The aim was to find the biaxial strain in the (11-20) plane at which the strain normal to the plane of CdS (wurtzite) reached −2.593 %, within 0.300 %. Each run was a PBEsol calculation in VASP. No runs were possible at settings other than -2.4, -1.2, +1.2 and +2.4 %.

The starting point was −2.4 %, where the value came out as 2.889 %.

The last value was too high. The next setting, −1.2 %, was taken from the side indicated by the fact that a crystal that is stretched in a plane usually gets thinner across it, and the run gave 1.406 %.

A linear estimate from the last two runs put the target at about +2.0 %, so the next run was at +2.4 %, the closest setting available. It gave −2.577 %.

That value was close enough to −2.593 %, and the search stopped there, having taken three runs.